## Screening crystals of space group P-4m2 for a target density

The search covers 10 crystals of space group P-4m2 and looks for a density of 8.41 g/cm³ within 0.20 g/cm³. Each candidate is calculated in turn with PBEsol in VASP 6.6.1.

Known mean atomic mass for all candidates:

| candidate | mean atomic mass (u) |
|---|---|
| Y2CuAuSb4 | 115.67 |
| Zr2CuSb3 | 101.88 |
| Fe3Co2Pd7 | 85.86 |
| Al4AsP3 | 34.47 |
| LuMgGa3In3 | 94.11 |
| MnCo4Ni3 | 58.34 |
| V3Fe3Co2 | 54.78 |
| Y2Co2S3O3 | 43.99 |
| SiGe2Pb | 95.14 |
| TiSiC2 | 24.99 |

In earlier results on crystals of space group P-4m2, mean atomic masses and densities mostly rise together, a higher mean atomic mass going with a higher density. The search relies on this.

Al4AsP3 comes first and gives 2.72 g/cm³. Too low. A candidate with a higher mean atomic mass is next, Zr2CuSb3 (101.88 u), which gives 7.90 g/cm³. The linear estimate from the last two results is a mean atomic mass of about 108.52 u. The closest candidate left is Y2CuAuSb4, at 115.67 u, which gives 8.47 g/cm³. The crystal therefore meets the target 8.41 g/cm³, which completes the search.